Tuning the in-plane stress of Al2GaInS5O (P1) by biaxial strain in the (001) plane

To pin down the biaxial strain in the (001) plane at which Al2GaInS5O (P1) had an in-plane stress of −3.5 GPa, within 0.4 GPa, a series of PBEsol runs was made in the unnamed plane-wave code. Only a fixed set of settings was available for the simulations: -3, -1.5, +1.5 and +3 %.

The first run, at −3 %, gave −4.4 GPa. With the current value too low, the search drew on a basic fact: more stretching needs more tensile stress. Following it, the next run was made at +1.5 % and gave 2.1 GPa. With the target somewhere between −3 % and +1.5 %, a run at −1.5 % followed. The result was −2.2 GPa. The search ended without a match. Between −3 % and −1.5 %, adjacent in the list of settings, the result passed through −3.5 GPa, but neither run was close enough. The nearer result belonged to −3 %, at −4.4 GPa. Drawing a straight line between the two suggested the target would be reached at roughly −2.4 %.